This section looks for the biaxial strain in its plane at which the mean nearest-neighbour distance of ZrNbTe2S2 (single layer) comes to 2.6333 Å (to within 0.0010 Å). The calculations use MACE-MPA-0 in MACE 0.3.16. The choice of settings is limited to -2.4, -1.2, 0, +1.2 and +2.4 %, and no further values can be calculated.

The first run, at +2.4 %, gives 2.6366 Å.

So far the result is too high. Given that stretching a crystal usually moves its atoms apart, the setting on the side indicated is 0 %, and it yields 2.6247 Å.

A straight line through the last two runs reaches the target at about +1.7 %. The nearest available setting is +1.2 %, which gives 2.6303 Å.

The search ends without a setting that fits. Between +1.2 % and +2.4 %, which sit next to each other among the available settings, the results bracket 2.6333 Å but both miss the tolerance. The nearer one is +1.2 %, giving 2.6303 Å, and a straight-line estimate places the target at about +1.8 %.